We look for a crystal among 15 crystals of space group Fm-3m with a maximum atomic spin moment of 4.64 μB, to within 0.30 μB. Each run covers one candidate, with PBE+U in VASP.

For each candidate, the volume per atom from earlier calculations is listed below.

| candidate | volume per atom (Å³) |
|---|---|
| Sr2VWO6 | 13.2 |
| Ba2VRhO6 | 12.8 |
| Ba2TaFeO6 | 13.7 |
| Eu2MgWO6 | 12.9 |
| Eu2TaAlO6 | 12.1 |
| CsCr3F10 | 11.9 |
| Rb3GdCl6 | 38.8 |
| K2NaFeF6 | 15.1 |
| Sr2VRhO6 | 12.0 |
| Mn6CdO8 | 15.1 |
| Rb2MnCuF6 | 15.0 |
| CrIn6Sn2O9 | 17.1 |
| Rb2LiGdCl6 | 29.2 |
| Gd6Cu16Ge7 | 16.4 |
| Eu3Cd8Pd4 | 22.8 |

In earlier results for crystals of space group Fm-3m, the maximum atomic spin moment is mostly larger where the volume per atom is larger. This is used to pick candidates.

We start with CsCr3F10. Its maximum atomic spin moment comes out as 3.00 μB.

The result is below the target, so the next candidate has a larger volume per atom. Gd6Cu16Ge7, at 16.4 Å³, gives 6.95 μB.

A linear estimate from the last two results places the target near a volume per atom of 13.8 Å³. The closest remaining candidate is Ba2TaFeO6, at 13.7 Å³, which gives 4.30 μB.

Too low. We move to a larger volume per atom and take K2NaFeF6 (15.1 Å³), which gives 4.42 μB.

That matches the target of 4.64 μB, so this crystal is the one sought. The search ends after four runs.